Crystals of space group P1: search for a crystal with the required maximum atomic spin moment

Calculations with PBEsol in the unnamed code were run one candidate at a time to find which of 14 crystals of space group P1 gives a maximum atomic spin moment of 0.87 μB within 0.08 μB.

The volume per atom of each candidate was already known from earlier calculations and is listed below.

```
candidate	volume per atom (Å³)
HfMn3Fe3Si5Ge	12.323
Co6PtRh4Ir	12.348
Ti2NbVO8	10.577
Ti5V3O16	10.370
HfTiV2O8	10.607
Co3Cu2Ag2Rh	12.740
CoCu2Ag2Rh3	13.517
MgHf2CdFe4Re4	14.886
GaFe2AgTe4	27.509
TiV7O16	10.038
FeGe2Te2Se	22.407
Al3Co8Si5	10.989
HfMn3Fe3Si4Ge2	12.475
CoCuAgRh	13.194
```

Among crystals of space group P1, earlier data showed volume per atom and maximum atomic spin moment mostly rising together: a larger volume per atom usually meant a larger maximum atomic spin moment. Candidates were picked accordingly.

FeGe2Te2Se was calculated first. Its maximum atomic spin moment came out at 2.85 μB. With the result too high, the search moved to a smaller volume per atom: TiV7O16 (10.038 Å³), which gave 0.91 μB. The result met the target of 0.87 μB within the tolerance, so this was the crystal being sought.